### Which of the aluminium-doped crystals that contain sulfur has the wanted substitution energy?

Using VASP 6.6.1 with PBEsol, candidates from 14 aluminium-doped crystals that contain sulfur are calculated one by one until the substitution energy matches -1.413 eV within 0.090 eV.

The table below lists the change in volume per atom of every candidate, taken from earlier calculations.

```
candidate    crystal structure                                                             defect  change in volume (%)
CdS                     I4/mmm  Al-doped, +3% biaxial strain in the (001) plane, cell of 32 atoms                 -0.69
Ti2CuS4                 spinel                                         Al-doped, cell of 28 atoms                  1.10
SnS2                     I-42d                                         Al-doped, cell of 30 atoms                 -4.15
CuS                   P4_2/mmc                                         Al-doped, cell of 32 atoms                  0.86
Zn5HgSe3S3                P3m1                                         Al-doped, cell of 36 atoms                  1.28
SnPb3S4                   Cmmm                                         Al-doped, cell of 32 atoms                 -0.64
GaCo3SnS2                 R-3m                                         Al-doped, cell of 28 atoms                 -0.15
Cd3HgS4                   Amm2                                         Al-doped, cell of 32 atoms                 -0.74
ZnGa2S4                    I-4                                         Al-doped, cell of 35 atoms                  1.63
Zn3Hg2Se3S2                R3m                                         Al-doped, cell of 30 atoms                 -0.65
Cu2HgSnS4                I-42m                                         Al-doped, cell of 32 atoms                 -1.98
Zn6TeSeS4                   R3                                         Al-doped, cell of 24 atoms                  1.53
GeCS4                      I-4                                         Al-doped, cell of 30 atoms                 -0.88
Mg3ZnS4                  P-6m2                                         Al-doped, cell of 32 atoms                  0.69
```

Earlier results for aluminium-doped crystals that contain sulfur show that those with a larger change in volume per atom mostly have a higher substitution energy, and this guides the choice.

Starting with Al-doped Zn3Hg2Se3S2, the result is -1.184 eV. Since the result is too high, we pick a crystal with a smaller change in volume per atom, namely Al-doped GeCS4 (-0.88 %), and get -0.647 eV. For Al-doped GeCS4, the value moved the wrong way. The change in volume per atom alone does not decide the outcome, so we keep going. Since the result is too high, we pick a crystal with a smaller change in volume per atom, namely Al-doped Cu2HgSnS4 (-1.98 %), and get -1.490 eV. This crystal matches the target of -1.413 eV within the tolerance, so it is the one we were looking for.